Screening crystals that contain aluminium for a given transverse speed of sound

This search runs through 11 crystals that contain aluminium one at a time, calculating the transverse speed of sound with SevenNet-l3i5 in SevenNet 0.13.0, until one gives 2.395 km/s within 0.070 km/s.

Known values of the mean nearest-neighbour distance, from previous calculations, for all candidates:

| candidate | structure | mean nearest-neighbour distance (Å) |
|---|---|---|
| AlGa5PN5 | Cm | 1.9821 |
| Sc4Al3GaIn2N10 | Cm | 2.1656 |
| Al2Cu3S6 | R3 | 2.2501 |
| Sr2AlBiO6 | P4/mmm | 2.1236 |
| AlGa2Sb2As | P3m1 | 2.5853 |
| AlCo | CsCl type | 2.4721 |
| Al3GaTe3Se | Immm | 2.7792 |
| Nb2AlCo7Mo3 | R3m | 2.4707 |
| Hf3Nb3Al6C10 | P-3m1 | 2.1124 |
| ZrAlWC | P3m1 | 2.3461 |
| ScTa2AlO8 | P2 | 1.9427 |

For crystals that contain aluminium, earlier results link a larger mean nearest-neighbour distance to a lower transverse speed of sound in most cases. Candidates are chosen with this in mind. Run 1: AlCo, with a transverse speed of sound of 3.759 km/s. This is too high, so the next candidate has a larger mean nearest-neighbour distance: Al3GaTe3Se, with 2.7792 Å. It gives 2.378 km/s. The search ends with this crystal.